## Finding the pressure at which AlGaO3 (R32) reaches a target lattice parameter a

At which pressure does the lattice parameter a of AlGaO3 (R32) reach 4.907 Å, within 0.002 Å? We answer this with PBE calculations in VASP. Keep in mind that runs exist for 0, 2.5, 5 and 7.5 GPa only.

Starting at 0 GPa, we obtain 4.941 Å. At this point the result is too high, and pressure usually shortens the lattice parameters. The search therefore continues with 2.5 GPa, which yields 4.924 Å. From a straight line through the last two points, the target should lie near 5.0 GPa. The closest setting we can use is 5 GPa, and there the result is 4.907 Å. This lies within the tolerance of the target, so no further runs are needed.